**Locating the share of Sn replaced by Pb at which ThCoSn (P-62m) reached the desired formation energy**

The question was at which share of Sn replaced by Pb the formation energy of ThCoSn (P-62m) would reach -0.454 eV/atom, within 0.010 eV/atom. Calculations with r2SCAN in the unnamed code were used to answer it. Only the settings 0, 33.3, 66.7 and 100 % were open to calculation.

The first run, at 66.7 %, gave -0.314 eV/atom.

As the result lay above the target and the direction was not yet known, a second run was made at 100 %. This gave -0.237 eV/atom.

A linear estimate from the last two runs placed the target near 6 %. The run was made at the nearest available setting, 0 %, and gave -0.452 eV/atom.

This lay within the tolerance of the target, and the search ended there after three runs.